For Si2GeSn (R3m), we look for the strain along [0001] under uniaxial stress at which the uniaxial stress equals -1.1 GPa within a tolerance of 0.1 GPa. The answer is found by running GFN1-xTB calculations in tblite at several settings. Calculations in this data set can be run only at -1, -0.5, +0.5 and +1 %, and no intermediate settings are available.

At +0.5 %, the starting point, the calculation yields 0.6 GPa. The value so far was too high, and since more stretching needs more tensile stress, the search moved to -1 %, which gave -1.2 GPa. The result falls within the tolerance around the target -1.1 GPa, which ended the search after two runs.